Finding the pressure that gives CaCuO2 (P4/mmm) a set basal-plane Drude plasma energy

At which pressure does the basal-plane Drude plasma energy of CaCuO2 (P4/mmm) come to 5.48 eV? We accept results within 0.02 eV. The calculations use PBEsol in VASP 6.6.1. Only the following settings are possible for the runs: 0, 5, 10 and 20 GPa.

At 0 GPa, the first run gives 5.29 eV. The search started at one end of the range, and the result was too low. That leaves only the settings on one side. I chose 10 GPa for the next run. The result was 5.49 eV. This is within the tolerance of the target, so the search ends. To reach exactly 5.48 eV, interpolation between the runs suggests a setting of about 9.50 GPa.